Finding a crystal with the wanted volume per atom among crystals of space group I4_1/amd

Among 10 crystals of space group I4_1/amd, we look for one with a volume per atom of 11.223 Å³, to within 0.100 Å³. Each candidate is calculated in turn, with LDA in GPAW 26.7.0. For each candidate we already know the mean atomic mass, shown in the table below.

| candidate | mean atomic mass (u) |
|---|---|
| NbO2 | 42 |
| LuNbO4 | 55 |
| GeO2 | 35 |
| LuPO4 | 45 |
| AuO2 | 76 |
| Ge | 73 |
| ScPO4 | 23 |
| LuVO4 | 48 |
| ZrSiO4 | 31 |
| LiScO2 | 21 |

We can use a trend from earlier results. For crystals of space group I4_1/amd, the volume per atom is mostly larger where the mean atomic mass is higher.

The first candidate is Ge, and its volume per atom comes out as 17.907 Å³. Above the target, so we choose LiScO2, whose mean atomic mass of 21 u is lower, and obtain 9.685 Å³. By a linear estimate, the target should sit at a mean atomic mass near 31 u. So we try ZrSiO4, whose mean atomic mass of 31 u is closest, and obtain 10.638 Å³. Going by a straight line through the last two points, a mean atomic mass of about 37 u should hit the target. The nearest candidate left is GeO2 (35 u), giving 10.301 Å³. The rule of thumb fails for GeO2, whose result moves away from the target. The mean atomic mass is not everything, so the search goes on. Since the result is below the target, we pick NbO2, with a higher mean atomic mass of 42 u. Result: 11.238 Å³. This crystal meets the target, and we stop after five runs.